The question is at which share of Cd replaced by Zn the longitudinal speed of sound of CdO (zinc blende) reaches 5.27 km/s, within 0.08 km/s. I answered it with MACE-MPA-0 calculations in MACE. Runs are restricted to the following settings: 0, 25, 50, 75 and 100 %.

At 25 %, the first calculation gives 4.53 km/s.

Too low, and one result says nothing about the direction. The next run, at 0 %, gives 4.25 km/s.

Linearly, the last two runs point to about 91 %. The nearest setting is 100 %, and the calculation there gives 5.83 km/s.

The straight line through the two most recent points crosses the target at about 65 %. Running at 75 %, the nearest option, gives 5.27 km/s.

That meets the target within the tolerance, and the search ends there.